## Finding the share of Sb replaced by P that gives KMgSb (P4/nmm) a set longitudinal speed of sound

We look for the share of Sb replaced by P that brings the longitudinal speed of sound of KMgSb (P4/nmm) to 4.51 km/s, to within 0.08 km/s, with PET-OMAD-S calculations run in UPET. You can run the calculation at 0, 25, 50, 75 and 100 %, but at no other setting.

At 50 %, the first result is 4.08 km/s. Since one run cannot tell which way raises the value, the next run is at 100 %, giving 5.19 km/s.

A linear estimate based on the last two runs gives about 69 %. The closest setting available is 75 %, with 4.53 km/s. That meets the target 4.51 km/s within the tolerance. Search complete after three runs.